For In4Au (Ccce), the question was which biaxial strain in the (001) plane would bring the in-plane stress to -0.7 GPa, within 0.1 GPa. Runs with MACE-MPA-0 in MACE were made to settle it. Only -1.5, -0.75, +0.75 and +1.5 % were open to calculation, so the answer had to be chosen from among these values.

We began at +1.5 % and obtained 0.7 GPa. At this stage the value was too high. It is known that more stretching needs more tensile stress. The search therefore continued with -0.75 %, and the result was -0.3 GPa. According to a straight line through the two latest points, the target lay near -1.65 %. A run at -1.5 %, as close to this as possible, gave -0.7 GPa. The value was within the tolerance of the target, which ended the search.